## Finding the pressure that gives NaF (rock salt) a chosen density

I tried to determine the pressure at which NaF (rock salt) reaches a density of 3.213 g/cm³, allowing a deviation of 0.020 g/cm³. All runs were done with LDA in GPAW 26.7.0. My calculations are limited to the settings 0, 3, 6 and 9 GPa.

I began with a run at 0 GPa, which gave 3.035 g/cm³.

The value so far was too low. Since pressure raises the density, I moved to 3 GPa, which gave 3.170 g/cm³.

I had moved in the right direction but was still short of the target, so my next run was at 6 GPa, further along. The result was 3.287 g/cm³.

I found no setting that works. The neighbouring settings 3 GPa and 6 GPa give results on either side of 3.213 g/cm³, yet both are outside the tolerance. Of the two, 3 GPa comes closest with 3.170 g/cm³, and a linear estimate puts the target at about 4.1 GPa.